### Biaxial strain in the (100) plane as a means of setting the density of HfPtS4 (P2/m)

Calculations with PBE+D3(BJ) in GPAW 26.7.0 are used to locate the biaxial strain in the (100) plane at which the density of HfPtS4 (P2/m) reaches 6.90 g/cm³ to within 0.01 g/cm³. Runs are limited to 0, +0.8, +1.6 and +2.4 %, and no intermediate settings are available.

The initial calculation at 0 % yields 7.01 g/cm³. So far the value is too high. It is known that stretching a crystal usually lowers its density. The search therefore moves to +1.6 %, which gives 6.89 g/cm³. The target value is thus reached within the tolerance, and the search ends at this point.